**Pressure and the lattice parameter a of Mo (bcc)**

Using MEAM in LAMMPS, I searched for the pressure at which Mo (bcc) has a lattice parameter a of 3.0807 Å, within 0.0030 Å. My runs can be set up at 0, 5, 10 and 20 GPa and nowhere else.

A first calculation at 0 GPa gives 3.1465 Å.
So far the value is too high. Since pressure usually shortens the lattice parameters, I moved to 5 GPa, which gives 3.1277 Å.
A straight line through the two latest runs points to about 17.5 GPa. The nearest available setting is 20 GPa, where I obtained 3.0797 Å.
With this result the search is finished, after three runs in total.